Using UPET with PET-MAD-S 1.6, we calculate the maximum zone-centre phonon frequency without LO shift of one candidate at a time until one of the 10 crystals of four elements comes within 20.00 cm⁻¹ of 304.94 cm⁻¹.

Before starting, it helps to look at what is already known. The volume per atom of each candidate has been calculated before and is given below.

| candidate | structure | volume per atom (Å³) |
|---|---|---|
| Hf2Mo2CN3 | P-6m2 | 11.12 |
| ZnGeCS | Pmm2 | 15.55 |
| CaZn2Cd3S6 | P3m1 | 24.18 |
| HfTiPb2O6 | Pmm2 | 13.59 |
| Al2Ga4SbAs5 | Pm | 23.90 |
| ScPb2PSe6 | Fm-3m | 25.27 |
| Ag2Au2PdSb | P-4m2 | 21.12 |
| Zr2TaNb2N5 | R3m | 11.38 |
| In6Sb3As2P | Pm | 31.03 |
| ScIn2BN4 | P3m1 | 13.07 |

For crystals of four elements, earlier results give a useful rule: the volume per atom and the maximum zone-centre phonon frequency without LO shift mostly move in opposite directions, so a larger volume per atom points to a lower maximum zone-centre phonon frequency without LO shift. We let this guide the search. We start with ScIn2BN4. Its maximum zone-centre phonon frequency without LO shift is 1176.95 cm⁻¹. That is too high, so we turn to a crystal with a larger volume per atom: In6Sb3As2P, with 31.03 Å³. It gives 292.46 cm⁻¹. That is within the tolerance, so this crystal is the one we wanted.